For TaC (rock salt), which share of C replaced by P gives a density of states near the Fermi level of 0.360 states/eV per atom, to within 0.010 states/eV per atom? Calculations with r2SCAN, run in VASP, will tell us. Each crystal structure was first relaxed with LDA, and the calculations were then performed on the relaxed structures. Calculations are possible at 25, 50, 75 and 100 %, but not at any setting in between.

We start at 100 %, which gives 0.601 states/eV per atom. At the extreme setting the value is too high. With no setting further out to try, the search has to continue on the opposite side, and 50 % is the next candidate. Its result is 0.430 states/eV per atom.

From a straight line through the two most recent points, the target lies near 30 %. At 25 %, the nearest available setting, the result is 0.356 states/eV per atom. As this falls within the tolerance, we stop the search, having made three runs in total.